The search covers 11 films that contain tellurium. The goal is an electron affinity within 0.1 eV of 3.3 eV, computed with HSE06 in the unnamed code for one candidate after another.

The table lists the band gap of each candidate, taken from earlier calculations.

| candidate | crystal structure | film | band gap (eV) |
|---|---|---|---|
| Zn2BeTeSe2(11-20) | P3m1 | 9.9 Å | 2.86 |
| Al2CuAgTe4(100) | I-42m | 12.1 Å | 1.38 |
| Zn4CdTe4Se(100) | Imm2 | 4.3 Å | 3.12 |
| TeO2(100) | P2_12_12_1 | 4.3 Å | 4.84 |
| ZnBeTe2(110) | I-42d | 6.2 Å | 2.25 |
| Ga2In2Te5S(010) | Cm | 4.2 Å | 2.01 |
| Ag2SiTe3(010) | Cmc2_1 | 3.8 Å | 2.04 |
| Sr5TeSe4(001) | I4/m | 12.6 Å | 3.02 |
| Sc6TeO12(10-11) | R-3 | 11.8 Å | 4.73 |
| Zn4CdTeSe4(11-20) | R3m | 8.2 Å | 2.45 |
| MgTe(11-20) | NiAs type | 8.4 Å | 2.58 |

Among films that contain tellurium, a larger band gap has mostly gone with a smaller electron affinity in earlier results, and the search uses this. The search starts with Al2CuAgTe4(100), which yields 4.3 eV. Since the value exceeds the target, we pick Zn2BeTeSe2(11-20), with a larger band gap of 2.86 eV. Its result is 3.2 eV. This crystal is the one that was looked for, so the search ends after two runs.